The biaxial strain in the (110) plane at which TaRuPb2O6 (P4/mmm) attains a chosen density

Here the question is at which biaxial strain in the (110) plane the density of TaRuPb2O6 (P4/mmm) comes to 10.00 g/cm³ (within 0.02 g/cm³). Calculations with r2SCAN in VASP 6.6.1 provide the answer. Runs are available at -2, -1, 0, +1 and +2 % and at no other settings.

The first run, at 0 %, gives 10.14 g/cm³. The value so far is too high. Since stretching a crystal usually lowers its density, the next run moved to +2 %, which gave 9.93 g/cm³. From a straight line through the last pair of results, the target should be reached near +1.3 %. The nearest setting available to us is +1 %, and it yields 10.04 g/cm³. The target of 10.00 g/cm³ is bracketed by the results for +1 % and +2 %, adjacent settings, but both miss the tolerance. The best available choice is +1 %, giving 10.04 g/cm³. Drawing a straight line between the two results, the target would be reached at about +1.4 %.

For reference, every run discussed so far is collected below in the order it was made.

```
strain (%)  density (g/cm³)
0                     10.14
2                      9.93
1                     10.04
```